### Adjusting pressure to reach a target lattice parameter c for CaCO3 (R-3c)

At which pressure does the lattice parameter c of CaCO3 (R-3c) reach 16.57 Å, within 0.04 Å? I answer this with PBEsol calculations in VASP. Runs are possible at 0, 2, 4 and 6 GPa, and at no settings outside this list.

Starting at 6 GPa, I get 16.05 Å.

So far the result has been too low. Pressure usually shortens the lattice parameters, which is why I chose 2 GPa for the next run. The result was 16.58 Å. This result is close enough to the target of 16.57 Å, and I end the search after two runs.